This entry records a search for the pressure at which ZnTe (P6_3mc) has a band gap of 2.764 eV, to within 0.020 eV. All runs use evGW0@r2SCAN in VASP 6.6.1. Prior to these calculations, all structures had been relaxed using HSE06. The accessible settings are limited to 0, 1, 2 and 4 GPa, and the answer is therefore confined to these values.

Starting at 0 GPa, the calculation yielded 2.538 eV.
Since the first run already sat at the end of the range and fell short of the target, the only settings left to test are on the opposite side. Setting 1 GPa was taken next and gave 2.654 eV.
The last two results, joined by a straight line, indicate roughly 1.9 GPa. At 2 GPa, the closest setting, the result was 2.761 eV.
This result falls within the accepted tolerance around the target of 2.764 eV. No further setting was tested.